An electron affinity of 2.70 eV, within 0.20 eV, was sought among 11 films with (001) faces that contain oxygen by calculating one candidate at a time with HSE06@PBE in GPAW 26.7.0. The geometries were taken from an earlier relaxation with PBEsol. For each candidate, the band gap is known from previous calculations and is shown in the table below.

| candidate | crystal structure | film | band gap (eV) |
|---|---|---|---|
| Mg5Zn2O7(001) | C2/m | 13.2 Å | 3.70 |
| AgAsO2(001) | C2 | 18.9 Å | 3.48 |
| SnO2(001) | rutile | 4.8 Å | 2.02 |
| MgZnO2(001) | – | 8 Å, Zn at the surface | 3.11 |
| CaMoO4(001) | – | 8 Å, O at the surface | 5.22 |
| SrCO3(001) | Pnma | 16.8 Å | 5.24 |
| Zr3Si3S4O8(001) | – | 8 Å, S at the surface | 2.42 |
| ZnSnO3(001) | C2/m | 17.6 Å | 3.00 |
| GeSnO4(001) | P2_1/c | 4.9 Å | 2.51 |
| ZnO(001) | rock salt | 4.3 Å | 2.53 |
| Ag2CO3(001) | P2_1/m | 14.8 Å | 2.18 |

Among films with (001) faces that contain oxygen, a larger band gap has been found in earlier results to go mostly with a smaller electron affinity, and the choice of candidates was guided accordingly.

The first candidate is ZnSnO3(001), whose electron affinity was calculated as 6.12 eV. As the value exceeded the target, SrCO3(001), whose band gap is larger at 5.24 eV, was calculated next and gave 0.64 eV. As the value fell short of the target, AgAsO2(001), whose band gap is smaller at 3.48 eV, was calculated next and gave 2.60 eV. The result matches the target of 2.70 eV, and the search among the crystals was ended.